The exercise asked which of 10 gallium vacancies had a defect formation energy of 2.23 eV, within 0.20 eV. The defect formation energy was calculated with PBE in VASP 6.6.1, one candidate at a time. The outward shift of the neighbours of each candidate was already known from earlier calculations and is listed below.

```json
[
  {"candidate": "ZnGa2O4", "crystal structure": "spinel", "defect": "Ga vacancy, cell of 27 atoms", "mean outward shift of neighbours (Å)": 0.2},
  {"candidate": "Ga2In3As4P", "crystal structure": "R3m", "defect": "Ga vacancy (site 1 of 2), cell of 29 atoms", "mean outward shift of neighbours (Å)": -0.2},
  {"candidate": "Ga2InN3", "crystal structure": "P6_3mc", "defect": "Ga vacancy (site 1 of 2), cell of 35 atoms", "mean outward shift of neighbours (Å)": 0.4},
  {"candidate": "Al2GaInN4", "crystal structure": "Pm", "defect": "Ga vacancy, cell of 31 atoms", "mean outward shift of neighbours (Å)": 0.2},
  {"candidate": "GaB3P4", "crystal structure": "P-43m", "defect": "Ga vacancy, cell of 31 atoms", "mean outward shift of neighbours (Å)": -0.2},
  {"candidate": "MgAlGaO4", "crystal structure": "Imma", "defect": "Ga vacancy, cell of 27 atoms", "mean outward shift of neighbours (Å)": 0.2},
  {"candidate": "AlGaO3", "crystal structure": "C2/m", "defect": "Ga vacancy, cell of 29 atoms", "mean outward shift of neighbours (Å)": 0.2},
  {"candidate": "GaCuO2", "crystal structure": "P6_3/mmc", "defect": "Ga vacancy, −1% biaxial strain in the (0001) plane, cell of 31 atoms", "mean outward shift of neighbours (Å)": 0.1},
  {"candidate": "AlGa3InSb5", "crystal structure": "Imm2", "defect": "Ga vacancy (site 1 of 3), cell of 29 atoms", "mean outward shift of neighbours (Å)": -0.3},
  {"candidate": "Ga2SbAs", "crystal structure": "R3m", "defect": "Ga vacancy (next to 3 As and 1 Sb), cell of 27 atoms", "mean outward shift of neighbours (Å)": -0.2}
]
```

Among gallium vacancies, earlier results showed that the defect formation energy was mostly higher where the outward shift of the neighbours was larger. The search followed this trend.

We began with the Ga vacancy in Ga2In3As4P and obtained 3.16 eV. The last value exceeded the target, so the Ga vacancy in AlGa3InSb5, with its smaller outward shift of the neighbours of −0.3 Å, was calculated next, giving 2.23 eV. The result was within the tolerance of the target, which identified this crystal as the one sought.